The aim here is to find the share of Ga replaced by Al at which GaIn3TeSe3 (P3m1) has a lattice parameter c of 16.8794 Å, to within 0.0030 Å. The runs were done with PBE+D3(BJ) in the unnamed code. Calculations are available only at the following settings: 0, 33.3, 66.7 and 100 %.

Starting from 100 %, the first result is 16.9263 Å. The first run sat at one end of the available settings and its value came out too high. That leaves only the settings on one side, so the next run uses 66.7 %, which gives 16.9029 Å. A straight line through the last two runs reaches the target at about 33 %. The nearest available setting is 33.3 %, which gives 16.8800 Å. That is close enough to the target of 16.8794 Å, and the search ends.